### A wanted density for MnFe2 (CdI2 type) by adjusting the biaxial strain in the (10-10) plane

The aim is the biaxial strain in the (10-10) plane at which MnFe2 (CdI2 type) has a density of 8.319 g/cm³, to within 0.010 g/cm³. Calculations use PBE in VASP 6.6.1. The available settings are -1.5, -0.75, 0, +0.75 and +1.5 %. No other setting can be run.

The search begins at 0 %, with a result of 8.249 g/cm³. It is known that stretching a crystal usually lowers its density. Because the current value is too low, the next run used -0.75 % and obtained 8.324 g/cm³. That result is within the tolerance, and the search stops after two runs.